We search 8 crystals of space group I4/mmm that contain hydrogen for an elastic constant C33 of 70.7 GPa, within 3.0 GPa. Each candidate needs its own calculation. These use PET-OMAD-S in UPET.

Earlier calculations give the formation energy of every candidate. These values are listed below.

```
candidate  formation energy (eV/atom)
Zr3TiH8                        -0.644
Sr2HgH6                        -0.311
Li2PdH4                        -0.350
Ca2CdH6                        -0.306
Ba2HgH6                        -0.333
Hf3TiH8                        -0.579
Ca2ZnH6                        -0.400
Ca2HgH6                        -0.256
```

For crystals of space group I4/mmm that contain hydrogen, earlier results link two properties. A higher formation energy mostly comes with a lower elastic constant C33. We pick candidates with this in mind.

First comes Hf3TiH8. The calculated elastic constant C33 is 135.8 GPa. The result is above the target. The next candidate should have a higher formation energy. We take Sr2HgH6, whose formation energy is -0.311 eV/atom. It gives 59.8 GPa. Draw a straight line through the last two points. It meets the target at a formation energy of about -0.349 eV/atom. We take Li2PdH4, with -0.350 eV/atom, which gives 70.4 GPa. Li2PdH4 meets the target with 70.4 GPa. The search took three runs.